At which biaxial strain in the (110) plane does BaSrHf2O6 (I-42m) attain a density of 8.002 g/cm³ (tolerance 0.020 g/cm³)? This is addressed with PBE calculations performed in Quantum ESPRESSO. Calculations are available only at the following settings: -2, -1, 0, +1 and +2 %.

At 0 %, the initial calculation yields 7.782 g/cm³. The result so far is too low. Given that stretching a crystal usually lowers its density, -2 % is chosen next and yields 8.011 g/cm³.

The target is met at -2 % with 8.011 g/cm³, after two runs in total. Interpolating between the calculated points, 8.002 g/cm³ is reached at about -1.92 %.